**Finding the shear strain between [110] and [001] that gives InP (zinc blende) a chosen mean nearest-neighbour distance**

The task is to find the shear strain between [110] and [001] at which InP (zinc blende) has a mean nearest-neighbour distance of 2.530 Å, give or take 0.001 Å. We use Vashishta in LAMMPS 22 Jul 2025 and try one setting after another. Only 0, +1.2, +2.4 and +3.6 % are available as settings for the runs, and any answer must be chosen from among them.

To get started, we calculate at 0 % and obtain 2.541 Å. Since the first run sat at the edge of the available settings and its value was too high, all remaining candidates lie on one side. Of these, +1.2 % comes next, and it gives 2.537 Å. The last two runs define a straight line that crosses the target at around +3.3 %. At +3.6 %, the closest setting to that, the result is 2.530 Å. This is close enough to 2.530 Å to count as a match, so no further runs are needed. In total we made three runs.